Our target is a maximum atomic spin moment of 2.4 μB, within 0.1 μB, among 14 crystals that contain zinc. Candidates are calculated one at a time with PBE in SIESTA. Each candidate's volume per atom is already available from earlier calculations, and we list these values here.

```
candidate           volume per atom (Å³)
V2ZnO4 (I4_1/amd)                 10.744
ZnFeCoSi (F-43m)                  12.162
Zn2CoMo (P4/mmm)                  13.743
Mn2ZnCd (P4/mmm)                  15.667
ZnCo3N (Pm-3m)                    10.545
ZnCoO2 (Cm)                       12.138
ZnCuO2 (P3m1)                     12.048
ZnCoO2 (P3m1)                     12.116
MnZnAlCu (P4mm)                   13.076
Mn2ZnAu (P4/mmm)                  15.509
MnZn4 (Im-3m)                     17.549
ZnNi2O4 (spinel)                  10.146
Mn2ZnO4 (I4_1/amd)                11.171
Mn2ZnAg (P4/mmm)                  15.163
```

For crystals that contain zinc, earlier results indicate that the maximum atomic spin moment is mostly larger where the volume per atom is larger. We rely on this when choosing candidates.

1. Calculating V2ZnO4 first, we find a maximum atomic spin moment of 1.6 μB.
2. The value lies below the target, so we move to ZnFeCoSi, whose larger volume per atom of 12.162 Å³ should help. It gives 2.6 μB.
3. Drawing a straight line through the last two points, we expect the target at a volume per atom of roughly 11.878 Å³. ZnCuO2, at 12.048 Å³, is the nearest of those remaining and gives 0.1 μB.
4. Since the value is too low, the next candidate should have a larger volume per atom. We chose ZnCoO2 (Cm), with 12.138 Å³, and found 2.4 μB.

The result falls within the tolerance, so this is the crystal the search was after.